The aim is to find, among 15 crystals of two elements, one with a volume per atom of 13.169 Å³ (tolerance 0.700 Å³). Each candidate is calculated in turn with rev-vdW-DF2 in VASP.

Each candidate with its known mean atomic mass:

| candidate | structure | mean atomic mass (u) |
|---|---|---|
| PbI2 | P3m1 | 153.7 |
| GeS2 | P6_3/mmc | 45.6 |
| TiTe3 | P2_1/m | 107.7 |
| WS2 | Pa-3 | 82.7 |
| TiMo | CsCl type | 71.9 |
| HfS2 | P6_3/mmc | 80.9 |
| PbS | P6_3/mmc | 119.6 |
| SnS | Imm2 | 75.4 |
| AlIr | CsCl type | 109.6 |
| SnSe | P6_3mc | 98.8 |
| In4Se3 | R-3m | 99.5 |
| AlCu | NiAs type | 45.3 |
| ScS | NiAs type | 38.5 |
| Ge3C2 | R3m | 48.4 |
| SnTe | Cmcm | 123.2 |

Earlier results show that, for crystals of two elements, the volume per atom is mostly larger when the mean atomic mass is higher. This guides which candidate comes next.

We start with PbS, which gives 32.299 Å³.

Above the target, hence AlCu next, whose mean atomic mass of 45.3 u is lower. Result: 13.545 Å³.

The target, 13.169 Å³, is met within tolerance, so the search ends with this crystal after two runs.